Sought: the biaxial strain in the (100) plane that gives ZrTiPd2Si4 (Pm) an in-plane stress of 2.1 GPa ± 0.3 GPa. Method: PET-OMAD-S. Program: UPET. Calculations are available only at -2, -1, +1 and +2 %.

Starting at -2 %, the value obtained is -3.5 GPa.

The result is too low. The next setting, +1 %, was taken on the side indicated by the fact that more stretching needs more tensile stress. It gave 1.3 GPa.

A further step in the same direction, to +2 %, gives 2.2 GPa.

The deviation from the target 2.1 GPa is within the tolerance, so the search stops here.